The change in volume per atom of LiF (rock salt) as a function of pressure

Calculations with PET-MAD-S 1.6, run in UPET, were set up to find the pressure at which the change in volume per atom of LiF (rock salt) reached -6.945 %, give or take 0.300 %. Only a fixed set of settings was available for the simulations: 1.5, 3, 4.5 and 6 GPa.

At 1.5 GPa, the starting point, the result was -2.026 %. Since the first run, at one end of the settings, had landed too high, the remaining candidates all lay on one side of it. The calculation at 3 GPa followed and returned -3.861 %.

Fitting a straight line to the last two runs gave an estimate of about 5.5 GPa. The closest available setting was 6 GPa, and it yielded -7.080 %. The value was within the tolerance of the target, which ended the search after three runs.